At what pressure is the density of states near the Fermi level of Li2I3 (R-3c) equal to 0.499 states/eV per atom, within 0.020 states/eV per atom? PBEsol calculations in GPAW 26.7.0 give the answer. Calculations can be done at 0, 2, 4 and 8 GPa and at no other setting.

First run: 8 GPa, result 0.454 states/eV per atom. Starting at the extreme setting left a value that is too low. Every remaining setting lies on one side. The next run uses 4 GPa and gives 0.506 states/eV per atom. That result is close enough to 0.499 states/eV per atom. The search stops after two runs.